The question was at which biaxial strain in the (010) plane the volume per atom of TiO2 (C2/m) reached 12.269 Å³, within 0.030 Å³. I answered it with calculations using optB88-vdW in SIESTA. Only the settings -1.2, 0, +1.2 and +2.4 % were available for runs, so I could not check anything in between.

The starting point was 0 %, and the run there gave 12.110 Å³.

Since stretching a crystal usually gives it more volume and the current value was too low, the next run went to +1.2 %. That run gave 12.281 Å³.

With that run inside the tolerance, the search was complete after two runs.